# Searching among crystals that contain scandium for a crystal with a chosen band gap

Using GPAW with r2SCAN, the workflow calculates the band gap of 11 crystals that contain scandium one by one until it finds a value of 1.185 eV, within 0.200 eV. For each candidate, the formation energy is known from previous calculations. The values are as follows.

| candidate | structure | formation energy (eV/atom) |
|---|---|---|
| Sc3Ge2BiTe8 | Pm | -0.554 |
| ScAuSi | P-6m2 | -0.815 |
| Sr3Sc2TiO9 | P-3m1 | -3.161 |
| ScAlN2 | P4/mmm | -1.609 |
| Y2Sc4As3Te3 | P-1 | -1.601 |
| LuScSi2O7 | C2/c | -3.409 |
| LaSc4InN6 | C2/m | -1.584 |
| SrScSi4 | I-4m2 | -0.347 |
| KScTi2O6 | Pmm2 | -3.218 |
| ScInO3 | R-3 | -2.821 |
| YSc4AlIn2N8 | C2/m | -1.385 |

In earlier results for crystals that contain scandium, crystals whose formation energy is higher mostly have a band gap that is smaller, which serves as a guide for the selection. The first calculation, for SrScSi4, yields 0.000 eV. This is too low, so the next candidate should have a lower formation energy. The choice is ScAuSi, whose formation energy is -0.815 eV/atom, and it gives 0.000 eV. With the last result too low, LaSc4InN6 is chosen next for its lower formation energy of -1.584 eV/atom. Its calculation gives 1.271 eV. This crystal satisfies the target within the tolerance, which ends the search after three runs.